The question is which of 8 crystals that contain zinc has an effective electron mass of 0.45 mₑ, within 0.01 mₑ. We calculate the effective electron mass with PBE in Quantum ESPRESSO, one candidate at a time.

Previous calculations supply the band gap of each candidate. They are summarised in the following table.

| candidate | structure | band gap (eV) |
|---|---|---|
| ZnBeCdTe3 | P3m1 | 1.066 |
| Zn2TeSe | P-4m2 | 0.848 |
| Mg3Zn2O5 | R-3m | 2.272 |
| Li4Zn4As3P | P-43m | 0.754 |
| MgZnGe4O10 | Amm2 | 1.676 |
| Zn5Te4S | R3m | 0.500 |
| Li2ZnSiGeO6 | P2 | 3.468 |
| ZnBeCdS3 | P3m1 | 1.735 |

Among crystals that contain zinc, a larger band gap has mostly gone together with a larger effective electron mass in earlier results. That trend helps decide which candidate to try next.

For the first candidate, ZnBeCdS3, the result is 0.20 mₑ. Since the value is too low, we picked Li2ZnSiGeO6, which has a larger band gap of 3.468 eV. The result is 0.49 mₑ. That is too high, so the next candidate should have a smaller band gap. We chose Mg3Zn2O5, whose band gap is 2.272 eV, and it gives 0.31 mₑ. After three runs, we stop here without a suitable crystal. To meet the target of 0.45 mₑ, the band gap should lie between 2.272 eV and 3.468 eV, as both our results and the search rule indicate. No remaining candidate has band gap in that interval. The closest we came was Li2ZnSiGeO6, with 0.49 mₑ.